Calculations with MEAM in LAMMPS 22 Jul 2025 are used to find the biaxial strain in the (100) plane at which the volume per atom of Co4Pd (I4/mmm) comes to 11.75 Å³, allowing a deviation of 0.02 Å³. Calculations can be performed only at the following settings: -1.5, -0.75, 0, +0.75 and +1.5 %.

The initial run is made at 0 %. It gives 11.85 Å³. The next run uses −1.5 % and gives 11.65 Å³. This setting was chosen because the value so far was too high, and stretching a crystal usually gives it more volume. According to a straight line through the last two points, the target lies at about −0.75 %. Of the available settings, −0.75 % is nearest. It yields 11.75 Å³. The deviation from the target is within the tolerance, and the search ends here.